The strain along [001] under uniaxial stress is sought at which GeSe2 (I-42d) has a uniaxial stress of -0.11 GPa within 0.02 GPa. Each run is an HSE06 calculation in the unnamed code. Runs can be performed at -1, -0.5, +0.5 and +1 % and at no other setting.

The search begins at +0.5 %, giving 0.07 GPa. So far the value is too high, and more stretching needs more tensile stress. This points to -1 %, which gives -0.16 GPa.

A linear estimate from the last two runs puts the target near -0.67 %. The closest setting available is -0.5 %, which gives -0.08 GPa. No setting meets the tolerance. The target -0.11 GPa lies between the results for -1 % and -0.5 %, but neither is close enough. The nearest is -0.5 %, with -0.08 GPa. Linear interpolation reaches the target at about -0.69 %.